**A search among crystals of space group Pm for a given shear modulus**

The aim is to identify, among 10 crystals of space group Pm, one with a shear modulus of 25.7 GPa within 3.0 GPa. The candidates are calculated one after the other with PET-MAD-S 1.6 in UPET. For each candidate, the mean nearest-neighbour distance has already been calculated. The values are given below.

| candidate | mean nearest-neighbour distance (Å) |
|---|---|
| Ga2In2Sb3As | 2.6059 |
| AlGa2InSb2As2 | 2.5502 |
| Pd4Si3Ge | 2.4535 |
| InBSbAs | 2.3254 |
| ZrSi3Ge2N8 | 1.7756 |
| Sn2Pb2TeSeS2 | 2.8147 |
| Zr3Ta5Si8 | 2.5128 |
| Si8GeC7 | 1.8604 |
| Al2GaIn5Sb2As6 | 2.5765 |
| YAlGa2N4 | 1.9411 |

For crystals of space group Pm, a larger mean nearest-neighbour distance has mostly been found to go with a lower shear modulus in earlier results, and the choice of the next candidate is guided accordingly.

A value of 30.4 GPa results for AlGa2InSb2As2, the first candidate.

To lower the result, a crystal with a larger mean nearest-neighbour distance is required, and Al2GaIn5Sb2As6, with 2.5765 Å, is selected. It gives 27.6 GPa.

This crystal is therefore the one that was sought, and the search ends.